This search uses PET-OMat-S in UPET to find out at which strain along [110] under uniaxial stress the volume per atom of Cr2HgS4 (spinel) comes to 19.664 Å³, within 0.010 Å³. For this, the options are -3, -2, -1 and 0 %, with nothing outside that list.

At −3 %, the first result is 19.511 Å³. The value so far is too low. Since stretching a crystal usually gives it more volume, the next run uses −1 %, which gives 19.659 Å³. That falls within tolerance, which finishes the search in two runs.